At what biaxial strain in the (110) plane is the volume per atom of MgPb4Se4S (I4mm) equal to 29.393 Å³, within 0.060 Å³? We settle this with MACE-MPA-0 calculations in MACE 0.3.16. Only the settings 0, +0.8, +1.6 and +2.4 % can actually be computed here.

A first run at 0 % comes out at 28.198 Å³. The current value is too low. From physics, stretching a crystal usually gives it more volume, so the search moves on to +1.6 %. The result is 28.977 Å³.

From a linear estimate, the target should lie near +2.45 %. The closest setting available is +2.4 %, giving 29.385 Å³. So +2.4 % does it, with 29.385 Å³. That took three runs.